## A search among crystals with the rock-salt structure for a given density

A search was undertaken among 9 crystals with the rock-salt structure for a density of 5.3 g/cm³, within 0.1 g/cm³. Candidates are treated individually, with PBE+SOC in the unnamed code.

The known values of mean atomic mass for the candidates are collected in the table below.

```
candidate  mean atomic mass (u)
LaSb                        130
MgSe                         52
BaS                          85
GaP                          50
PbTe                        167
AgCl                         72
AgBr                         94
SrO                          52
RbH                          43
```

Within crystals with the rock-salt structure, earlier results suggest that the density is mostly higher where the mean atomic mass is higher. The candidates are chosen with this in mind. The first candidate is AgBr, whose density comes out as 6.3 g/cm³. Because the result is too high, a candidate with a lower mean atomic mass followed, namely AgCl with 72 u. The calculated value is 5.4 g/cm³. The result matches the target of 5.3 g/cm³, so this is the crystal that was looked for.